Here we search for the biaxial strain in the (100) plane that gives Ba3ZrTi2O9 (Amm2) a minimum direct gap of 3.08 eV, with a tolerance of 0.02 eV, by running WC calculations in SIESTA 5.4.2. Before these calculations, the crystal structures had been relaxed with a different method, PBE. Runs are available at 0, +1, +2 and +3 % and at no other settings.

Our starting point is 0 %, which gives 3.04 eV. The value from the first run, made at the end of the range, is too low. The remaining settings all lie on one side, so +1 % comes next. It yields 3.14 eV. No setting reaches the target within the tolerance. The target of 3.08 eV lies between the results for the neighbouring settings 0 % and +1 %, but neither result is close enough. The closest is 0 %, with 3.04 eV. A straight line between the two results reaches the target at about +0.4 %.